### Finding the thickness of a film with (0001) faces that gives Pt4B (R-3m) a chosen mean nearest-neighbour distance

For Pt4B (R-3m), I searched for the thickness of a film with (0001) faces that gives a mean nearest-neighbour distance of 2.2798 Å within 0.0006 Å, using calculations with r2SCAN in the unnamed code. The settings available to me were 5.3, 10.5, 15.8 and 21 Å, and no others.

The first calculation was at 10.5 Å, and the result was 2.2851 Å. The first result was too high. To see which direction would bring it down, I also calculated at 21 Å and got 2.2782 Å.

The target lay between the results at 10.5 Å and 21 Å, so I tried 15.8 Å, which lies between them. It gave 2.2796 Å. The run at 15.8 Å gave 2.2796 Å, which is close enough to 2.2798 Å. In total I needed three runs.